The minimum direct gap of InP (zinc blende) is to be brought to 1.81 eV, within 0.02 eV, by choosing the pressure. HSE06@PBE calculations in GPAW 26.7.0 are used. Before the calculations, all structures were relaxed with PBEsol. The possible settings are 0, 2, 4 and 6 GPa. Values between them were not calculated.

At 0 GPa, the first result is 1.35 eV.
A result that is too low at an extreme setting leaves settings on one side only. The search therefore continued with 2 GPa. This run gave 1.52 eV.
A straight line through the last two runs reaches the target at about 5.4 GPa. The nearest available setting is 6 GPa. It gives 1.81 eV.
This is within the tolerance, and the search ended.